The question here is which biaxial strain in the (0001) plane gives LaAuGe (P6_3mc) an in-plane stress of −2.27 GPa, within 0.20 GPa. I calculated it with PBE in SIESTA. The only settings available for runs are -1.5, -0.75, +0.75 and +1.5 %.

Starting at −0.75 %, I get −1.19 GPa.

The result so far is too high. Since more stretching needs more tensile stress, I moved to −1.5 %, which gives −2.26 GPa. That is close enough to −2.27 GPa, so I ended the search here.